Among 14 crystals of space group P3m1, one with an effective hole mass of 0.32 mₑ, within 0.04 mₑ, was sought by calculating candidates in sequence with GPAW 26.7.0 and revPBE. The structures used here had previously been relaxed with PBEsol.

Earlier calculations provide the following values of the minimum direct gap for the candidates.

| candidate | minimum direct gap (eV) |
|---|---|
| SiPbC2 | 0.852 |
| Al3AsP2 | 2.510 |
| AlGaInP3 | 1.264 |
| SiSnC2 | 2.427 |
| MgZn2Se3 | 1.678 |
| GaBPN | 0.570 |
| LaAlO3 | 2.775 |
| GeSiC2 | 3.842 |
| AlGa4InN6 | 1.111 |
| Al4GaIn7N12 | 0.533 |
| LaLuO3 | 4.444 |
| LaScO3 | 3.880 |
| MgZn2HgS4 | 1.219 |
| MgZn2CdS4 | 1.828 |

Earlier results for crystals of space group P3m1 show that those with a larger minimum direct gap mostly have a larger effective hole mass, and I used this to guide the choice. A first calculation for Al4GaIn7N12 gave 0.24 mₑ. With the result too low, a larger minimum direct gap was called for, and SiPbC2 (0.852 eV) came next, giving 0.32 mₑ. This crystal is the one that was sought, and the search ended after two runs.